At which pressure does the band gap of ZnO (wurtzite) reach 0.743 eV, within 0.004 eV? Calculations with PBE in VASP answer this. Calculations are available only at the following settings: 0, 2, 4, 6 and 8 GPa.

A first calculation at 8 GPa yields 0.800 eV. Starting at an extreme setting gave a value above the target. The remaining candidates therefore all lie on one side, and 6 GPa is tried next. The result is 0.781 eV.

Drawing a straight line through the last two results puts the target near 2.0 GPa. At the nearest setting, 2 GPa, the result is 0.741 eV. This lies within the tolerance of the target, so the search ends after three runs.